At what biaxial strain in the (0001) plane does the volume per atom of GaAlN2 (P3m1) reach 11.327 Å³, within 0.030 Å³? Calculations with PBE in Quantum ESPRESSO 7.5 are used to answer this. The available settings are limited to -1.5, -0.75, 0, +0.75 and +1.5 %.

The first run, at 0 %, gives 11.222 Å³. Given that stretching a crystal usually gives it more volume and that the present value is too low, the next run uses +0.75 %. Its result is 11.346 Å³. The result lies within the tolerance, so the search stops here. Exactly 11.327 Å³ would require about +0.635 %, as interpolation between the runs shows.